The minimum direct gap of crystals of three elements and the choice of a suitable crystal

Using PBEsol in VASP 6.6.1, the minimum direct gap is calculated for one candidate after another, in order to find which of 11 crystals of three elements reaches 0.6 eV within 0.1 eV. For each candidate, the already known mean atomic mass is listed below.

| candidate | structure | mean atomic mass (u) |
|---|---|---|
| SrCd4S5 | R-3m | 69.8 |
| BaCO3 | R-3c | 39.5 |
| HfInAu | half-Heusler | 163.4 |
| Si3C3N8 | P-6 | 16.6 |
| CdSnSe2 | P-4m2 | 97.3 |
| Li4HN | I4_1/a | 7.1 |
| HfTiO4 | P2_1/c | 48.4 |
| AlCuCl4 | P-42c | 38.7 |
| AgAsO2 | C2/m | 53.7 |
| TaNbS5 | Pmm2 | 62.0 |
| CdSe3C | R-3c | 72.3 |

Among crystals of three elements, the minimum direct gap has in earlier results mostly fallen as the mean atomic mass rises, and the search is guided accordingly.

Starting with AgAsO2, the calculated minimum direct gap is 2.1 eV. The result lies above the target. The next choice is therefore CdSnSe2, whose mean atomic mass of 97.3 u is higher. Its result is 0.6 eV. This lies within the tolerance, and the crystal is accordingly the one sought.